Searching crystals that contain aluminium for a given minimum direct gap

We want to find, among 14 crystals that contain aluminium, one with a minimum direct gap of 1.276 eV (within 0.100 eV). Each candidate is calculated in turn using r2SCAN in GPAW 26.7.0. The atomic positions and cell shapes were taken from a prior PBE relaxation.

As a guide, the mean atomic mass of all candidates is listed here.

```
candidate           mean atomic mass (u)
Al4SbAsP2 (Pmm2)                    45.8
AlGaIn2N4 (Cm)                      47.8
AlIn2N3 (P-3m1)                     49.8
AlGaInN3 (Cc)                       42.3
AlGaBN3 (P3m1)                      24.9
AlIn4Sb5 (I-4)                     109.5
Al2Ga2InAs5 (Cm)                    68.3
Al7As6P (Imm2)                      47.8
Al4Sb3As (Amm2)                     68.5
Al4AsP3 (Cm)                        34.5
La2ScAlO6 (P4/mmm)                  44.6
Al3GaIn2N6 (P31m)                   38.7
AlGa5As6 (P3m1)                     68.8
AlGa5As2P4 (P3m1)                   54.1
```

To choose the next candidate, it helps that for crystals that contain aluminium a higher mean atomic mass has mostly gone with a smaller minimum direct gap in earlier results.

The first candidate is AlIn2N3, with a minimum direct gap of 1.423 eV. Too high, so the next choice is AlGa5As2P4, whose mean atomic mass is higher at 54.1 u. The result is 1.229 eV. This crystal matches the target within tolerance, which ends the search.